Target: maximum zone-centre phonon frequency without LO shift of SiGe5 (P-3m1) equal to 395.1 cm⁻¹, tolerance 1.0 cm⁻¹. Variable: biaxial strain in the (0001) plane. Method: PBEsol. Program: GPAW 26.7.0. Runs are available only at the following settings: -3, -2, -1 and 0 %.

Starting at -3 %, the result is 410.4 cm⁻¹.

The initial run, at the outermost available setting, gave a value that is too high. One side of the range is left. -1 % is tried next and yields 395.0 cm⁻¹.

This is within the tolerance, and the search ends.

Between the calculated points, 395.1 cm⁻¹ would be reached near -1.01 %, as obtained by interpolation.